We had 14 crystals that contain sulfur and wanted one with a formation energy of -1.45 eV/atom, give or take 0.05 eV/atom. Each candidate took its own PBEsol calculation in Quantum ESPRESSO 7.5, one after the other.

The mean atomic mass of every candidate was already known and was listed as follows.

| candidate | mean atomic mass (u) |
|---|---|
| Ba3V4Pb3S16 (C2/m) | 67 |
| Li2TaVS6 (R3) | 44 |
| Ta2S5 (Pmmn) | 75 |
| CaSO4 (P6_222) | 23 |
| GaInS3 (P6_3/mmc) | 56 |
| Cd3Te2S (P3m1) | 104 |
| NaLiS2 (P6_3/mmc) | 24 |
| Zn3HgSe2S2 (Cm) | 77 |
| K3SbS3 (R3c) | 48 |
| Cd2HgSeS2 (P3m1) | 95 |
| Mn2ZnS4 (spinel) | 43 |
| MgS (NiAs type) | 28 |
| HgS (wurtzite) | 116 |
| Zn3Hg3Te5S (P3m1) | 122 |

The choice was guided by earlier results for crystals that contain sulfur, where those with a higher mean atomic mass mostly also had a higher formation energy.

The first candidate was Mn2ZnS4, and its formation energy came out as -0.67 eV/atom.

That was too high, so the next crystal had a lower mean atomic mass. It was CaSO4, with 23 u, and it gave -2.32 eV/atom.

From the last two results, a straight line gave about 34 u as the mean atomic mass to aim for. Among the remaining crystals MgS was closest, at 28 u, and it gave -1.47 eV/atom.

So this crystal was the one, and the search ended.